Finding the number of layers that gives WTe2 (P6_3/mmc) a chosen minimum direct gap

Which number of layers yields a minimum direct gap of 1.145 eV (within 0.005 eV) for WTe2 (P6_3/mmc)? We answer with r2SCAN calculations in VASP 6.6.1. Before these calculations, rev-vdW-DF2 relaxes the crystal structures. Runs are possible at 1, 2, 3 and 4 layers, and at no other setting.

We begin with 4 layers. The result is 1.106 eV.

The first run uses the extreme setting and gives a value that is too low. Only settings on one side remain, so the search moves to 3 layers, which gives 1.120 eV.

That moves toward the target but falls short, so the next run is at 1 layer, which yields 1.197 eV.

Between 1 layer and 3 layers the value crosses the target, so we pick 2 layers. The result is 1.143 eV.

This matches the target 1.145 eV within the tolerance, so no further run is needed. The search uses four runs.